Which of 12 films with (110) faces that contain phosphorus has an electron affinity of 5.08 eV, within 0.06 eV? The electron affinity is calculated for one candidate at a time with PBE in VASP 6.6.1. Prior to these calculations, the structures were relaxed with PBEsol.

Values of the band gap are already available for all candidates from earlier calculations and are summarized in the following table.

```
candidate     crystal structure                    film  band gap (eV)
Al3Sb2P(110)             Cmc2_1                  12.5 Å          1.243
ScPO4(110)             I4_1/amd                   4.7 Å          4.194
YInP2(110)                    –   8 Å, Y at the surface          0.566
InP(110)            zinc blende                  16.6 Å          1.038
CdGeP2(110)               I-42d                   4.0 Å          1.270
AlP(110)                      –  10 Å, P at the surface          1.001
GaP(110)            zinc blende                   5.8 Å          0.368
BP(110)             zinc blende                  20.8 Å          0.346
GaInP2(110)               I-42d                   8.0 Å          1.306
In2AsP(110)               I-42d                   8.4 Å          1.094
Mg2P2O7(110)               C2/m                  10.0 Å          4.954
ZnGeP2(110)               I-42d                   5.8 Å          0.198
```

Among films with (110) faces that contain phosphorus, a larger band gap has mostly gone together with a smaller electron affinity in earlier results, and the choice of candidates is guided by this.

1. A first calculation for CdGeP2(110) yields 4.35 eV.
2. Because this is too low, the search moves to ZnGeP2(110), a crystal with a smaller band gap of 0.198 eV. Its result is 5.16 eV.
3. A straight line through the last two results puts the target at a band gap of about 0.304 eV. Of the crystals left, BP(110) comes nearest, with 0.346 eV, and gives 5.11 eV.

This value agrees with the target of 5.08 eV within the tolerance, so this crystal is the one looked for.